The task is to find the biaxial strain in the (0001) plane at which CaCd2As2 (P-3m1) has a mean nearest-neighbour distance of 2.798 Å, within 0.001 Å. Each trial is a PBE calculation in VASP 6.6.1. Runs are available at -1.5, -1, -0.5 and 0 % only, so the answer must be sought among these settings.

We begin at 0 % and obtain 2.807 Å.

As the current value is too high and stretching a crystal usually moves its atoms apart, the search moves to −1 %. This gives 2.790 Å.

From a linear estimate, about −0.53 % should hit the target. The closest available setting is −0.5 %, and its result is 2.798 Å.

This is within the tolerance, so the search stops here.